For Si2GeSn (P3m1), we look for the biaxial strain in the (0001) plane at which the strain normal to the plane comes to -0.287 %, allowing a deviation of 0.070 %. Each run uses PBE in GPAW. Calculations are available only at the following settings: -2, -1, +1 and +2 %.

The first run, at -1 %, gives 0.343 %.
Physics tells us that a crystal that is stretched in a plane usually gets thinner across it. With the current value too high, the search moves to +1 %, which gives -0.316 %.
Here the result meets the target within the tolerance, and the search is complete after two runs.